The task is to find the biaxial strain in the (001) plane at which W2Mo2Se7S (Pm) has an effective hole mass of 0.82 mₑ, within 0.01 mₑ, using LDA calculations in VASP. Before these calculations, the crystal structures had been relaxed with r2SCAN+D3(BJ). The search is confined to 0, +1.5, +3 and +4.5 %, as these are the only settings at which runs can be made.

A first calculation is made at 0 %. It returns 0.91 mₑ. With the first run at a limit of the range and its value too high, the remaining candidates all lie on one side. Trying +3 % next gives 0.76 mₑ. A straight line through the last two runs reaches the target at about +1.8 %. The nearest available setting is +1.5 %, which gives 0.82 mₑ. Done: +1.5 % gives 0.82 mₑ, which meets the target after three runs.

The table that follows gathers every run in this search, from first to last.

```
strain (%)  hole mass (mₑ)
0                     0.91
3                     0.76
1.5                   0.82
```